### Finding the biaxial strain in the (0001) plane that gives HfTi2CN2 (P3m1) a chosen mean nearest-neighbour distance

We want the mean nearest-neighbour distance of HfTi2CN2 (P3m1) to come to 2.184 Å, give or take 0.002 Å, by changing the biaxial strain in the (0001) plane. Each run is a calculation with PBE in GPAW 26.7.0. Only the following settings are available for runs: -1, 0, +1 and +2 %.

The first run, at 0 %, gives 2.174 Å.

The value so far is too low. Since stretching a crystal usually moves its atoms apart, the next setting should be +1 %. The run at +1 % gives 2.184 Å. This result is close enough to the target of 2.184 Å, and we stop here after two runs.